Target: a work function of 2.92 eV for LiSc (P4/nmm), within 0.01 eV. The setting varied is thickness of a film with (100) faces, and each run uses r2SCAN in the unnamed code. All structures were relaxed with PBEsol before these calculations. Runs can be performed only at 4.8, 6.4, 8 and 9.6 Å.

The first run, at 6.4 Å, gives 2.94 eV. This lies above the target, and one point gives no direction. A second run at 8 Å returns 2.96 eV.

The last step increased the distance from the target. A run at 4.8 Å, on the other side, gives 2.92 eV. That is close enough to 2.92 eV, and the search finishes here.